## Finding the share of Se replaced by Te that gives Zn2CdSe3 (P3m1) the wanted lattice parameter c

Task: find the share of Se replaced by Te at which the lattice parameter c of Zn2CdSe3 (P3m1) reaches 10.7736 Å, within 0.0400 Å. Each trial is a Stillinger-Weber calculation in LAMMPS. For this exercise, the available settings are limited to 0, 33.3, 66.7 and 100 %.

The search begins at 66.7 %, which gives 10.6179 Å.

At this point the result is too low, but one run cannot show the direction. A second run at 100 % yields 10.7557 Å.

This result lies within the tolerance, and the search ends here.